At what biaxial strain in the (0001) plane is the minimum direct gap of YGa2InO6 (P-3m1) equal to 2.254 eV, within 0.009 eV? LDA calculations in CP2K 2026.2 give the answer. All geometries come from an earlier relaxation with PBEsol. The available settings are -3, -1.5, 0, +1.5 and +3 %, and no others can be run.

Starting at 0 % gives 2.133 eV. That is too low, and one run does not show which way to go. A second run at -3 % gives 2.255 eV. That result is close enough to 2.254 eV. The search stops after two runs. Interpolation puts the exact value of 2.254 eV at about -2.98 %.